This part searches for a value of the biaxial strain in the (001) plane that brings the minimum direct gap of SrSnO3 (Imma) to 1.799 eV. Results within 0.010 eV count as a match. The method is PBE, and the program is GPAW. We were limited to runs at -1.5, -0.75, 0, +0.75 and +1.5 %.

The search begins at 0 %. Here the result is 1.740 eV.
The result is below the target. With only one run, the direction is not yet known. A second run at +0.75 % gives 1.678 eV.
Following a straight line through the last two points, the target lies near -0.71 %. The next run is therefore at -0.75 %. It gives 1.797 eV.
This value is close enough to 1.799 eV. No further runs are needed.